Al8Co3Ni2Cu3 (Pmm2): adjusting pressure to reach a chosen volume per atom

We determine the pressure for which the volume per atom of Al8Co3Ni2Cu3 (Pmm2) equals 11.71 Å³ within 0.06 Å³, and we do so by running SevenNet-0 calculations in SevenNet. For this question, the available settings are 0, 5, 10 and 20 GPa, and we cannot compute any values in between.

The first run, at 0 GPa, gives 12.43 Å³. The current value is too high, and pressure lowers the volume per atom. The next setting is therefore 5 GPa. It returns 12.04 Å³.

A linear estimate from the last two points puts the target at about 9.2 GPa. The closest setting available is 10 GPa, and it yields 11.71 Å³. We reach the target at 10 GPa, with a result of 11.71 Å³, after three runs.